The task is to find which of 10 crystals that contain chlorine has a maximum zone-centre phonon frequency without LO shift of 458.25 cm⁻¹, within 30.00 cm⁻¹. The maximum zone-centre phonon frequency without LO shift is calculated for one candidate at a time with PET-OMAD-S in UPET. The candidates and their bulk modulus, as obtained in earlier calculations, are as follows.

| candidate | bulk modulus (GPa) |
|---|---|
| Ca2Hf2SiCl5 (Immm) | 43.5 |
| Ca2PCl (R-3m) | 37.1 |
| Ca4CCl4 (I4/mmm) | 50.6 |
| YH2Cl (P6/mmm) | 61.3 |
| Rb2TiBr2Cl4 (Imm2) | 13.1 |
| RbCdCl3 (cubic perovskite) | 35.2 |
| RbLaCl4 (R-3m) | 40.1 |
| Na2InCl3 (P-3m1) | 23.8 |
| SrHCl (P6_3/mmc) | 41.2 |
| Ba2NCl (R-3m) | 39.6 |

Previous results for crystals that contain chlorine point to a common tendency, namely that a higher bulk modulus mostly accompanies a higher maximum zone-centre phonon frequency without LO shift. This informs the choice.

The first calculation, for Ba2NCl, yielded 306.93 cm⁻¹. Too low. Following the rule of thumb, Ca2Hf2SiCl5 was chosen next for its higher bulk modulus of 43.5 GPa, and it gave 469.63 cm⁻¹. This identifies the crystal in question, and no further candidates were examined.